# Finding a crystal among crystals that contain gallium that has the wanted mean nearest-neighbour distance

This entry follows a search through 11 crystals that contain gallium for a mean nearest-neighbour distance of 2.48 Å, within 0.03 Å. Each candidate is calculated in turn with PBEsol, using Quantum ESPRESSO 7.5.

For each candidate, the mean atomic mass is already available:

<table>
<tr><th>candidate</th><th>mean atomic mass (u)</th></tr>
<tr><td>GaSbP2 (R3m)</td><td>63.4</td></tr>
<tr><td>AlGaInSb3 (Imm2)</td><td>96.1</td></tr>
<tr><td>Ba2NbGaO6 (P4/mmm)</td><td>53.3</td></tr>
<tr><td>Al3Ga2InN6 (Cm)</td><td>34.9</td></tr>
<tr><td>Al2Ga3As2P3 (Imm2)</td><td>50.6</td></tr>
<tr><td>AlGaInBiSb4 (I-4)</td><td>113.4</td></tr>
<tr><td>YScGaN3 (Cmmm)</td><td>40.9</td></tr>
<tr><td>MgAlGaO4 (Imma)</td><td>26.4</td></tr>
<tr><td>ScGaAsN (P3m1)</td><td>50.9</td></tr>
<tr><td>Ga3InP4 (P-4m2)</td><td>56.0</td></tr>
<tr><td>GaIn2As2P (Imm2)</td><td>80.0</td></tr>
</table>

Earlier results for crystals that contain gallium show that those with a higher mean atomic mass mostly have a larger mean nearest-neighbour distance. This helps decide which candidate to try next.

The first candidate is Al2Ga3As2P3, with a mean nearest-neighbour distance of 2.39 Å. The result is below the target, so the next candidate should have a higher mean atomic mass. GaSbP2, with 63.4 u, comes out at 2.42 Å. A linear estimate from the last two results points to a mean atomic mass of about 89.0 u. The closest remaining candidate is AlGaInSb3, at 96.1 u, and it gives 2.69 Å. Drawing a straight line through the last two points, the target should sit near a mean atomic mass of 70.7 u. GaIn2As2P is nearest among those left, with 80.0 u, and comes out at 2.47 Å. That matches the target of 2.48 Å, so the search ends here.